**Pressure as a means to set the volume per atom of AlGa2InSb4 (Pmm2)**

PBEsol calculations with the unnamed plane-wave code locate the pressure giving AlGa2InSb4 (Pmm2) a volume per atom of 28.167 Å³ (tolerance 0.100 Å³). Calculations are available only at 0, 2, 4 and 6 GPa.

At 0 GPa, the result is 30.125 Å³. The current value is too high, and pressure lowers the volume per atom. The search therefore moves to 2 GPa, with 29.038 Å³. A straight line through the last two runs reaches the target at about 3.6 GPa. The nearest available setting, 4 GPa, gives 28.139 Å³. The result lies within tolerance, so the search stops after three runs.